### Screening crystals of space group Amm2 for a target mean nearest-neighbour distance

One of 14 crystals of space group Amm2 is wanted with a mean nearest-neighbour distance of 2.4288 Å, within 0.0400 Å. Candidates are calculated one at a time with SevenNet-0, using SevenNet.

Each candidate comes with a known mean atomic mass, collected in the table below.

```
candidate  mean atomic mass (u)
Ga3InSb4                    101
Au2PbAsP                    141
Cd4TeSeS2                    90
MgZn2CdO4                    41
WSnO5                        55
YFeNi2Pt2                   109
K2TiWO6                      41
Li8SiGeO8                    16
CsRbCu2O4                    51
La2IrSn4                    135
TaVN2                        65
La2BC3                       54
V2AsPO8                      28
TaNbMoP3                     77
```

Earlier results for crystals of space group Amm2 offer a useful guide: among them, a higher mean atomic mass mostly goes with a larger mean nearest-neighbour distance. That pattern shapes the choice of which candidate to try.

1. The search starts with Cd4TeSeS2, which gives 2.6315 Å.
2. That is too high, so the next candidate should have a lower mean atomic mass: TaNbMoP3, with 77 u. It gives 2.4922 Å.
3. Drawing a straight line through the two latest results suggests a mean atomic mass of roughly 71 u. The nearest remaining candidate is TaVN2, at 65 u, which yields 2.1069 Å.

After three runs, the search ends without a match. Judging by the results gathered so far and the rule that steered the search, the crystal we are looking for should have its mean atomic mass somewhere between 65 u and 77 u, yet none of the candidates still untried falls in that window. The nearest result came from TaNbMoP3, at 2.4922 Å.